Goal: the strain along [100] under uniaxial stress that brings the minimum direct gap of Zr2HfTiO8 (I-42m) to 3.50 eV, within 0.01 eV. Each run is a calculation with PBEsol in VASP. Runs are possible only at the following settings: -3, -1.5, 0, +1.5 and +3 %.

The run at 0 % comes out at 3.54 eV. That is higher than wanted. A second run at −3 %, to find the direction, gives 3.57 eV.

The straight line through the two latest points crosses the target at roughly +4.0 %. At +3 %, the nearest setting, the value is 3.45 eV. The target lies between the results at 0 % and +3 %, so the next run is at +1.5 %, between them. It gives 3.50 eV. The result is within the tolerance, so no further runs are needed. The search took four runs in total.

For reference, here are all of these runs in the order they were carried out.

| strain (%) | minimum direct gap (eV) |
|---|---|
| 0 | 3.54 |
| −3 | 3.57 |
| 3 | 3.45 |
| 1.5 | 3.50 |